Target maximum zone-centre phonon frequency without LO shift among crystals that contain scandium

Calculations with SevenNet-0 in SevenNet are made one candidate at a time to find which of 12 crystals that contain scandium has a maximum zone-centre phonon frequency without LO shift of 593.54 cm⁻¹, within 10.00 cm⁻¹.

Values of volume per atom for all candidates are available from previous calculations:

```
candidate          structure  volume per atom (Å³)
YScN2                   P3m1                  15.6
YSc2N3                  Immm                  12.6
Sc5AlN6                 C2/m                  11.0
ScGaO3      cubic perovskite                  13.6
Sc3Si2N3O4             I-4m2                   9.7
YSc7N8                  Cmmm                  11.9
KScNb2O6                Amm2                  13.4
Ce2YScO6                P3m1                  14.1
ScTa2FeO8               Imm2                  11.8
ScZnGaC2               P-4m2                  13.6
CaSc2CO2              I4/mmm                  15.3
LaLuSc2O6                R32                  13.1
```

Earlier results for crystals that contain scandium show that a larger volume per atom mostly comes with a lower maximum zone-centre phonon frequency without LO shift. This trend guides the choice of candidates.

The calculation for Sc3Si2N3O4, chosen first, gives a maximum zone-centre phonon frequency without LO shift of 964.63 cm⁻¹. With the result too high, the search turns to a larger volume per atom. Ce2YScO6, with 14.1 Å³, gives 444.75 cm⁻¹. From a straight line through the last two results, the target corresponds to a volume per atom of about 12.8 Å³. The nearest candidate left is YSc2N3, with 12.6 Å³. It gives 546.53 cm⁻¹. Drawing a straight line through the two latest results gives a volume per atom of roughly 11.9 Å³. Among the candidates left, YSc7N8 (11.9 Å³) is closest and gives 674.88 cm⁻¹. The search ends without a match. From the results so far and the rule that guided the search, the wanted crystal should have a volume per atom between 11.9 Å³ and 12.6 Å³, but none of the untried candidates lies in that interval. The closest result was that of YSc2N3, at 546.53 cm⁻¹.